**Tuning the mean nearest-neighbour distance of Mg2CdHg3O6 (R3) by adjusting the biaxial strain in the (0001) plane**

We set out to find which biaxial strain in the (0001) plane gives Mg2CdHg3O6 (R3) a mean nearest-neighbour distance of 2.064 Å, within 0.002 Å, by calculating with r2SCAN+rVV10 in the unnamed plane-wave code. The calculations can only be run at a fixed set of settings, however: -1, 0, +1 and +2 %.

The opening run is made at 0 % and returns 2.053 Å. At this point the value is too low. It is well established that stretching a crystal usually moves its atoms apart, so +1 % is the sensible next step. It gives 2.061 Å.

The direction was right but the step too short, so the next run goes further, to +2 %, and yields 2.070 Å. No setting meets the target of 2.064 Å. It lies between the values for the adjacent settings +1 % and +2 %, and both fall outside the tolerance. +1 % comes closest, with 2.061 Å. A simple linear interpolation puts the crossing point at around +1.3 %.